We want the biaxial strain in the (001) plane at which the strain normal to the plane of K2Se (antifluorite) reaches -0.6 %, within 0.1 %, and we find it with PBEsol calculations in Quantum ESPRESSO 7.5. The runs are limited to -1.6, -0.8, +0.8 and +1.6 %, and nothing in between.

The first run, at +1.6 %, gives -1.1 %. Right now we are too low. Here the physics helps: a crystal that is stretched in a plane usually gets thinner across it. That points us to -0.8 %, which gives 0.6 %. Fitting a straight line to the last two results, we land at roughly +0.89 %. The closest setting is +0.8 %, and there we get -0.6 %. We are within the tolerance now, so we can stop. In total it takes three runs.

This table collects the runs described above, in the order we did them.

| strain (%) | normal strain (%) |
|---|---|
| 1.6 | -1.1 |
| -0.8 | 0.6 |
| 0.8 | -0.6 |